In this example we have 8 crystals that contain oxygen and want to find one whose minimum direct gap is 5.394 eV, within 0.200 eV. The minimum direct gap is calculated for one candidate at a time, using HISS+SOC in the unnamed code.

We can draw on earlier calculations here, since they give the volume per atom of every candidate. The table that follows summarizes them.

```
candidate	volume per atom (Å³)
MgAs2O6	12.315
MgSb2O6	12.075
BaW2O6	14.919
MgNb2O6	12.200
MgTa2O6	12.225
MgBi2O6	13.219
MgV2O6	12.999
MgP2O6	11.236
```

Earlier results for crystals that contain oxygen show that those with a larger volume per atom mostly have a smaller minimum direct gap, and we can use this to guide our choice. To get started, we calculate MgTa2O6 and obtain 7.049 eV. The result is too high. Following our rule, we turn to MgBi2O6, which has a larger volume per atom of 13.219 Å³, and obtain 2.676 eV. Estimate by straight line: volume per atom ≈ 12.601 Å³. Next MgAs2O6 (12.315 Å³): 6.246 eV. To bring the value down toward the target, we pick a crystal with a larger volume per atom, namely MgV2O6 with 12.999 Å³. It yields 5.311 eV. This crystal therefore meets the target of 5.394 eV within the tolerance, and the search stops after four runs.